We look for the biaxial strain in the (001) plane that brings the volume per atom of Ba2BiSbO6 (Fm-3m) to 15.511 Å³, within 0.040 Å³, calculating each setting with PBEsol+D3 in SIESTA 5.4.2. Only the settings -1.2, 0, +1.2 and +2.4 % are available, so the search is limited to these values.

First setting: 0 %. Result: 15.809 Å³. Because stretching a crystal usually gives it more volume and the current value is too high, the next setting to try is -1.2 %. This yields 15.519 Å³. This meets the target of 15.511 Å³ within the tolerance. The search is complete.